Setting the maximum zone-centre phonon frequency without LO shift of Sb2Te3 (R-3m) through the biaxial strain in the (0001) plane

Take Sb2Te3 (R-3m). We change its biaxial strain in the (0001) plane until the maximum zone-centre phonon frequency without LO shift is 173.32 cm⁻¹, within 0.70 cm⁻¹. The calculations are LDA, done in CP2K. There are runs at -4.5, -3, -1.5 and 0 %. Those are the only settings we can use.

The first run is at 0 %. It gives 167.65 cm⁻¹. At the extreme setting used first, the computed value is too low. The remaining settings lie on a single side, and −3 % is taken next. It gives 175.30 cm⁻¹. The target lies between the results at −3 % and 0 %. So we try −1.5 %, which is in between. It gives 173.03 cm⁻¹. This meets the target 173.32 cm⁻¹ within the tolerance. No more runs are needed. If we interpolate between the runs, we get about −1.69 % for exactly 173.32 cm⁻¹.